Finding the strain along [001] under uniaxial stress that gives Ba2S3 (I4_1md) the wanted volume per atom

The question here is what strain along [001] under uniaxial stress brings the volume per atom of Ba2S3 (I4_1md) to 28.88 Å³, to within 0.02 Å³. Calculations with SevenNet-0+D3(BJ) in SevenNet 0.13.0 answer it. Calculations were possible at 0, +1.5, +3 and +4.5 %, and at no other settings.

Run 1 at 0 % comes out at 28.47 Å³.

Stretching a crystal usually gives it more volume. Given that the value is too low, +3 % is the sensible next setting, and it gives 28.73 Å³.

A straight line through the last two runs reaches the target at about +4.7 %. The nearest available setting is +4.5 %, which gives 28.87 Å³.

That is within the tolerance, so the search stops here.